Which of 10 crystals that contain indium has a bulk modulus of 150 GPa, within 3 GPa? The bulk modulus is calculated with SevenNet-l3i5 in SevenNet 0.13.0, one candidate at a time.

The table below lists the candidates together with their formation energy, as obtained in earlier calculations.

```json
[
  {"candidate": "AlGaIn2S5O (Cm)", "formation energy (eV/atom)": -0.805},
  {"candidate": "YInP2 (P4/mmm)", "formation energy (eV/atom)": -0.774},
  {"candidate": "Al2Ga2InAs5 (Imm2)", "formation energy (eV/atom)": -0.380},
  {"candidate": "Sc3In5N8 (P-42m)", "formation energy (eV/atom)": -0.570},
  {"candidate": "Zn2GaIn3O8 (Cm)", "formation energy (eV/atom)": -1.564},
  {"candidate": "AlInCu2Se4 (P-3m1)", "formation energy (eV/atom)": -0.353},
  {"candidate": "Ba2NbInO6 (P4/mmm)", "formation energy (eV/atom)": -2.501},
  {"candidate": "MgGaInO4 (R3m)", "formation energy (eV/atom)": -2.007},
  {"candidate": "InAgO2 (R-3m)", "formation energy (eV/atom)": -1.059},
  {"candidate": "MgGa3InCdO8 (R3m)", "formation energy (eV/atom)": -1.801}
]
```

In crystals that contain indium, as earlier calculations show, a higher formation energy mostly coincides with a lower bulk modulus. The search takes this tendency as its guide.

Beginning with Sc3In5N8, the bulk modulus is found to be 126 GPa. The result falls short of the target, and the search turns to a lower formation energy. The choice is InAgO2, at −1.059 eV/atom, which yields 111 GPa. The result for InAgO2 moved away from the target, against the rule of thumb, so the formation energy is evidently not all that counts. The search continues. Since the value is too low, the next candidate should have a lower formation energy. MgGa3InCdO8, with −1.801 eV/atom, gives 150 GPa. This is the crystal the search was meant to find, and it took three runs to reach it.